Which of 13 crystals of space group P4/mmm that contain copper has an elastic constant C13 of 119 GPa, within 3 GPa? To answer this, the elastic constant C13 is calculated for one candidate at a time with EAM in LAMMPS. Each candidate's volume per atom, from earlier calculations, appears in the table below.

| candidate | volume per atom (Å³) |
|---|---|
| TaAl5CuW | 16.077 |
| Al9CuAg2 | 16.320 |
| TaAl6Cu | 16.020 |
| NiCu2Ag | 13.327 |
| Ti2AlCu | 16.032 |
| Co2NiCu | 11.230 |
| CuAg | 14.632 |
| CoNi6Cu | 11.043 |
| Cu2AgAu | 14.586 |
| Cu2AgPt | 13.662 |
| FeCu | 11.988 |
| Co5NiCu2 | 11.272 |
| CoCu9Pt2 | 11.703 |

Earlier results for crystals of space group P4/mmm that contain copper show that those with a larger volume per atom mostly have a lower elastic constant C13, and this guides the choice.

Calculation begins with NiCu2Ag, which gives 109 GPa.

Too low a result leads to CoCu9Pt2, a candidate with a smaller volume per atom (11.703 Å³). The calculation gives 134 GPa.

This is too high, so a crystal with a larger volume per atom comes next: FeCu, whose volume per atom is 11.988 Å³. It gives 111 GPa.

The search ended without a match. Based on the results gathered and the rule that guided the search, the wanted crystal was expected to have a volume per atom between 11.703 Å³ and 11.988 Å³, yet none of the untried candidates fell within that range. The closest result was that of FeCu, at 111 GPa.